The question here is which biaxial strain in the (001) plane brings the band gap of Si2GeO6 (C2) to 7.06 eV, with a tolerance of 0.01 eV. The runs were done with B3LYP in VASP 6.6.1. Before these calculations, all structures had been relaxed with r2SCAN. The set of possible settings is limited to 0, +0.8, +1.6 and +2.4 %.

Our first run is at +2.4 %. It yields 6.95 eV. Since the first run already used a setting at the edge of the range and gave too low a value, only one direction is left. The run with +1.6 % gives 6.99 eV.

From the last two runs, a linear estimate places the target at about +0.20 %. At 0 %, the nearest available setting, we obtain 7.06 eV. This meets the target of 7.06 eV within the tolerance, so no further runs are needed. In total the search took three runs.